## A search over the biaxial strain in the (001) plane for a target density of ZrHf2S6 (C2/m)

The aim is to find the biaxial strain in the (001) plane at which the density of ZrHf2S6 (C2/m) equals 5.562 g/cm³ to within 0.009 g/cm³. I use PBE+D3(BJ) calculations carried out with VASP. Calculations were feasible at -1, -0.5, 0, +0.5 and +1 % and at no other setting.

I begin at 0 %, where I find 5.470 g/cm³. At this point my result was too low. It is known that stretching a crystal usually lowers its density, so the next setting I chose was -1 %, and it yielded 5.561 g/cm³. The result agrees with 5.562 g/cm³ within the tolerance, which concluded the search. In total I made two runs.